For Cd2Hg2Te3Se (R3m), the thickness of a film with (11-20) faces is sought at which the electron affinity comes to 3.674 eV, with a tolerance of 0.040 eV. Each run is an r2SCAN calculation in VASP 6.6.1. Calculations are available only at 4.6, 6.9, 9.3 and 11.6 Å.

The search starts at 6.9 Å, where the result is 4.124 eV. The value exceeds the target, but one run alone does not reveal the direction to go. A second run at 9.3 Å gives 4.179 eV. Reversing the direction of the last step, the next run at 4.6 Å gives 3.667 eV. This meets the target 3.674 eV within the tolerance, and no further run is needed.

Every run mentioned above appears in the following table, ordered as the runs were carried out.

```
thickness (Å)  electron affinity (eV)
6.9                             4.124
9.3                             4.179
4.6                             3.667
```